# A target density among crystals of three elements

The target is a density of 4.74 g/cm³, within 0.30 g/cm³. The candidates are 10 crystals of three elements. Each is calculated in turn with r2SCAN in the unnamed plane-wave code. Below, each candidate appears with its known mean atomic mass.

| candidate | structure | mean atomic mass (u) |
|---|---|---|
| WMo3N4 | P3m1 | 66.0 |
| TaMoC2 | R3m | 75.2 |
| La4Y2O9 | R3 | 58.5 |
| Y2Si2O7 | C2/m | 31.5 |
| ScAl5N6 | P3m1 | 22.0 |
| LuGaO3 | R3c | 58.5 |
| TaNb2N3 | R32 | 68.1 |
| Al2GaIn | Pm | 59.6 |
| Zn2CdTe3 | I-4m2 | 104.3 |
| NiRu2Si6 | I4/mmm | 47.7 |

Among crystals of three elements, a higher mean atomic mass mostly goes with a higher density. Earlier results show this. We use it to pick the next candidate.

The search begins with WMo3N4. It gives 10.93 g/cm³.

This is too high. So a crystal with a lower mean atomic mass comes next. That is ScAl5N6, with a mean atomic mass of 22.0 u. It gives 3.31 g/cm³.

The linear estimate from the last two results is a mean atomic mass of about 30.3 u. The closest remaining candidate is Y2Si2O7, with 31.5 u. Its result is 4.01 g/cm³.

A straight line through the last two results puts the target at a mean atomic mass of about 41.4 u. Among those left, NiRu2Si6 comes nearest, at 47.7 u. It gives 5.58 g/cm³.

The search is complete, with no crystal found. The bounds on the mean atomic mass are 31.5 u and 47.7 u. They come from the results so far together with the guiding rule. Every untried candidate lies outside them. The closest result belongs to Y2Si2O7, at 4.01 g/cm³.